Among 9 crystals with the zinc-blende structure, we searched for one with a width of the top valence band of 3.2 eV to within 0.1 eV. Each candidate was calculated in turn with PBEsol as implemented in the unnamed plane-wave code.

For each candidate, the shortest interatomic distance has been calculated previously. The values are collected below.

| candidate | shortest distance (Å) |
|---|---|
| PbS | 2.833 |
| BaO | 2.538 |
| BN | 1.561 |
| BeTe | 2.427 |
| BiB | 2.363 |
| CuI | 2.572 |
| TlBr | 3.166 |
| CdTe | 2.810 |
| ZnTe | 2.627 |

For crystals with the zinc-blende structure, earlier results indicate that the width of the top valence band is mostly smaller where the shortest interatomic distance is larger. The choice of candidates follows this trend.

The first calculation, for TlBr, gave 1.4 eV.

To raise the result, the next candidate needed a smaller shortest interatomic distance. ZnTe, with 2.627 Å, gave 2.7 eV.

A linear estimate based on the last two results points to a shortest interatomic distance of about 2.420 Å. The next candidate was therefore BeTe, at 2.427 Å, which gave 3.3 eV.

It is therefore the crystal that was looked for. The search required three runs.